Candidates among crystals that contain zinc for a chosen maximum atomic spin moment

Among 14 crystals that contain zinc, one with a maximum atomic spin moment of 3.04 μB (tolerance 0.20 μB) is sought. The maximum atomic spin moment is calculated candidate by candidate using PBE+U in VASP.

Previously calculated values of the volume per atom are as follows for each candidate.

<table>
<tr><th>candidate</th><th>volume per atom (Å³)</th></tr>
<tr><td>K2ZnCrF7 (Imma)</td><td>15.1</td></tr>
<tr><td>Gd10Zn4Ru3Os3 (R3)</td><td>22.8</td></tr>
<tr><td>ScZnCr3O8 (P6_3mc)</td><td>11.2</td></tr>
<tr><td>YV3ZnO8 (Cc)</td><td>12.2</td></tr>
<tr><td>GdMn4Zn8 (I4/mmm)</td><td>15.8</td></tr>
<tr><td>Zn3Cr4O6F6 (I-43m)</td><td>14.6</td></tr>
<tr><td>VZn2As2O9 (I4cm)</td><td>14.8</td></tr>
<tr><td>NaVZnO4 (Cmcm)</td><td>12.6</td></tr>
<tr><td>K4ZnNi3F12 (Im-3m)</td><td>13.6</td></tr>
<tr><td>GdZn9Ag2 (P6_3/mmc)</td><td>16.6</td></tr>
<tr><td>Ta2Zn2Ni2O9 (P-3c1)</td><td>11.2</td></tr>
<tr><td>Gd3Y2Zn2 (P6_3/mmc)</td><td>27.8</td></tr>
<tr><td>Eu3Zn7Ir4 (Immm)</td><td>20.4</td></tr>
<tr><td>ZnFe4CuO8 (R3m)</td><td>11.0</td></tr>
</table>

For crystals that contain zinc, previous results suggest that the maximum atomic spin moment is mostly larger when the volume per atom is larger, and the candidates are chosen with this in mind.

1. NaVZnO4 is tried first and gives 0.00 μB.
2. This is too low, so a crystal with a larger volume per atom is tried next: Eu3Zn7Ir4, whose volume per atom is 20.4 Å³. It gives 6.71 μB.
3. The last two results, joined by a straight line, reach the target at a volume per atom of approximately 16.1 Å³. The next candidate is therefore GdMn4Zn8 (15.8 Å³), giving 7.08 μB.
4. Against expectation, the value for GdMn4Zn8 is further from the target, so the volume per atom is only part of the picture. As the result is too high, the search moves to a smaller volume per atom, choosing K4ZnNi3F12 (13.6 Å³). This gives 1.84 μB.
5. A straight line through the last two results puts the target at a volume per atom of about 14.1 Å³. Of the candidates left, Zn3Cr4O6F6 comes nearest (14.6 Å³), and it gives 3.06 μB.

This is the crystal being sought, so the search ends here.